Finding the strain along [100] under uniaxial stress that gives NbRu3O8 (Cmmm) the wanted volume per atom

We want to find the strain along [100] under uniaxial stress that brings the volume per atom of NbRu3O8 (Cmmm) to 11.150 Å³, within 0.008 Å³. The volume per atom is calculated with MACE-MPA-0, using MACE 0.3.16. The available settings are limited to -4.5, -3, -1.5 and 0 %, and no runs are possible between or beyond them.

A first run at -1.5 % gives 11.208 Å³.

So far the result is too high. It is known that stretching a crystal usually gives it more volume, and this points to -3 % as the next setting. That run gives 11.154 Å³. That is within the accepted range of the target, so the search finishes here.